Looking among crystals of space group Fm-3m for one with a given effective electron mass

Among 11 crystals of space group Fm-3m, which one reaches an effective electron mass of 0.34 mₑ, within 0.02 mₑ? Candidates are calculated one by one with PBEsol in the unnamed code.

Earlier calculations give the minimum direct gap of every candidate, listed below.

```
candidate   minimum direct gap (eV)
TaAlPb2O6                       2.6
Sr2ZrHfO6                       3.5
Cs2SiF6                         7.2
Sr2HfSnO6                       4.0
Sr2SiGeO6                       1.4
YNbPb2O6                        2.2
LaNbPb2O6                       1.6
Cs2GePbCl6                      1.2
SrGeF6                          6.3
Cs2SnF6                         5.8
Cs2SnBr6                        1.3
```

Going by earlier results for crystals of space group Fm-3m, those with a larger minimum direct gap mostly have a larger effective electron mass. This guides which one to try.

For Sr2SiGeO6, the first candidate, the calculation gives 0.24 mₑ.

Since the result is below the target, I picked TaAlPb2O6, with a larger minimum direct gap of 2.6 eV, and got 0.26 mₑ.

With the last result too low, Sr2HfSnO6 follows (minimum direct gap 4.0 eV, which is larger), and it gives 0.34 mₑ.

It falls within the tolerance, so the crystal has been found.